Which share of Zn replaced by Mg gives ZnO (zinc blende) a bulk modulus of 145.52 GPa, to a tolerance of 1.00 GPa? Runs with PBEsol in VASP settle the question. Calculations are available at the following settings only: 0, 25, 50, 75 and 100 %.

At 25 %, the starting point, the result is 138.71 GPa. The result lies below the target. To learn which way to go, a second calculation is made at 75 %, giving 127.30 GPa. Since the last step made matters worse, the setting is moved the other way, to 0 %, where the result is 145.17 GPa. That result lies within the tolerance, and the search is complete.

All runs are summarised in the table below, in chronological order.

```
share replaced (%)  bulk modulus (GPa)
25                              138.71
75                              127.30
0                               145.17
```